**A search by mean nearest-neighbour distance among crystals with the rock-salt structure**

The task: among 9 crystals with the rock-salt structure, find a crystal with a mean nearest-neighbour distance of 2.5307 Å, within 0.0300 Å. The unnamed code with r2SCAN+D3(BJ)-ATM calculates one candidate after another.

The table below lists the mean atomic mass of each candidate, which is already known:

| candidate | mean atomic mass (u) |
|---|---|
| SrO | 52 |
| NaBr | 51 |
| YbSe | 126 |
| CaO | 28 |
| LiH | 4 |
| CaTe | 84 |
| CaSe | 60 |
| MgSe | 52 |
| ScN | 29 |

The choice follows a trend from earlier results for crystals with the rock-salt structure: those with a higher mean atomic mass mostly have a larger mean nearest-neighbour distance. A first calculation for ScN yields 2.2434 Å. The result lies below the target. We therefore turn to CaSe, whose mean atomic mass of 60 u is higher, and obtain 2.9516 Å. The last two points, on a straight line, place the target near a mean atomic mass of 42 u. We choose NaBr, whose mean atomic mass of 51 u comes closest, and obtain 2.9511 Å. The results collected so far and the rule behind the search point to a mean atomic mass between 29 u and 51 u. The untried candidates do not reach into this window, so the search closes without a find. Of the crystals computed, ScN comes closest, with 2.2434 Å.